Which crystal fits? A target defect formation energy among oxygen vacancies

Which of 10 oxygen vacancies has a defect formation energy of 7.1 eV, within 0.2 eV? We calculate the defect formation energy for one candidate at a time. Each run uses MACE-MPA-0 in MACE.

Earlier calculations give the maximum shift of a host atom of every candidate. These values are listed below.

| candidate | crystal structure | defect | max. shift of a host atom (Å) |
|---|---|---|---|
| Sr3AlO | Pm-3m | O vacancy, cell of 39 atoms | 0.112 |
| ScAsO4 | I4_1/amd | O vacancy, cell of 35 atoms | 0.404 |
| ScAl3O6 | R3 | O vacancy (site 2 of 2), cell of 39 atoms | 0.156 |
| CdCu2SnO4 | P312 | O vacancy (3-fold site), cell of 23 atoms | 0.624 |
| MgZn2CdO4 | P3m1 | O vacancy (next to 1 Mg and 3 Zn), cell of 31 atoms | 0.590 |
| MgAl2O4 | spinel | O vacancy, cell of 27 atoms | 0.196 |
| Zn5CdO6 | R3 | O vacancy (site 3 of 4), cell of 23 atoms | 0.296 |
| ZrHf3O8 | P-42m | O vacancy (next to 1 Hf and 1 Zr), cell of 47 atoms | 0.259 |
| SrCaC2O6 | Pmc2_1 | O vacancy (site 1 of 4), cell of 39 atoms | 0.789 |
| CaSO4 | Pmn2_1 | O vacancy (site 1 of 3), cell of 23 atoms | 0.866 |

We know something about oxygen vacancies from earlier results. When their maximum shift of a host atom rises, their defect formation energy mostly falls. So a candidate with a larger maximum shift of a host atom likely has a lower defect formation energy.

1. We begin with the O vacancy in ZrHf3O8, which gives 4.3 eV.
2. We are below the target. Next is the O vacancy in ScAl3O6, with a smaller maximum shift of a host atom of 0.156 Å. Its result is 7.0 eV.

The value agrees with 7.1 eV within the tolerance. So this crystal is the one we wanted.